### Searching crystals of space group P4/nmm for a chosen density

We ask which of 11 crystals of space group P4/nmm has a density of 5.75 g/cm³, within 0.20 g/cm³. The density is calculated with PW91 in VASP 6.6.1, one candidate at a time. We start from the mean atomic mass of the candidates, which is known and listed here.

| candidate | mean atomic mass (u) |
|---|---|
| LaAlGe | 79.51 |
| LaAgBiSb | 144.38 |
| KAlGe | 46.24 |
| Al4CuRu | 45.42 |
| NaAlGe | 40.87 |
| LiAlGe | 35.52 |
| ScHgC2 | 67.39 |
| ScAgC2 | 44.21 |
| WO3 | 57.96 |
| ZrSiS | 50.46 |
| LaPdBiSb | 144.02 |

Among crystals of space group P4/nmm, a higher mean atomic mass has mostly gone together with a higher density in earlier results, and the search makes use of this.

1. Starting with LaAgBiSb, we obtain a density of 8.58 g/cm³.
2. Since the value is too high, we move to a crystal with a lower mean atomic mass, namely LaAlGe at 79.51 u. Its result is 5.68 g/cm³.

The search thus ends with this crystal, which matches the target of 5.75 g/cm³ within the tolerance. In total it took two runs.